Among 12 crystals that contain platinum, one was sought with a shear modulus of 70.98 GPa, within 4.00 GPa. The MACE-MPA-0 calculations, run in MACE, took one candidate at a time.

Below are the candidates together with their volume per atom, as found in earlier calculations.

```
candidate             volume per atom (Å³)
Co2Ni4PdPt (Pmmm)                   12.245
FeCoPdPt (Pmmm)                     13.803
PtBi (NiAs type)                    23.626
K3PtO2 (P4_2/mnm)                   22.872
PtAs2 (Pa-3)                        18.385
Cs2PtI6 (Fm-3m)                     45.969
ZnCo3PdPt3 (P4mm)                   13.739
Co8Pt (I4/mmm)                      11.546
FeNi2Pt (C2/m)                      12.568
MnFe2Co2NiPdPt (R3m)                12.939
Cu3Ag3Pt (Cmcm)                     15.147
Fe2Co3Pt3 (Fmmm)                    13.291
```

This rule held for crystals that contain platinum in earlier results: those with a larger volume per atom mostly had a lower shear modulus. It shaped the order of the search. The calculation for FeCoPdPt, the first candidate, gave 93.00 GPa. Too high, and the search moved to a larger volume per atom, choosing PtAs2 (18.385 Å³), which gave 71.36 GPa. The match was close enough to 70.98 GPa, and the search among the crystals ended with this one.